## Density of Ti2CN (Pmm2) as a function of biaxial strain in the (100) plane

This search uses PET-OMat-S in UPET to find out at which biaxial strain in the (100) plane the density of Ti2CN (Pmm2) comes to 4.74 g/cm³, within 0.01 g/cm³. For this, the options are -1.2, 0, +1.2 and +2.4 %, with nothing outside that list.

First up is -1.2 %, giving 5.01 g/cm³.
The current value is too high. It is known that stretching a crystal usually lowers its density, so +1.2 % is the sensible next setting. It gives 4.82 g/cm³.
A linear estimate from the last two runs points to about +2.2 %. The closest setting we can use is +2.4 %, and it gives 4.74 g/cm³.
Close enough to 4.74 g/cm³, so no further runs are needed.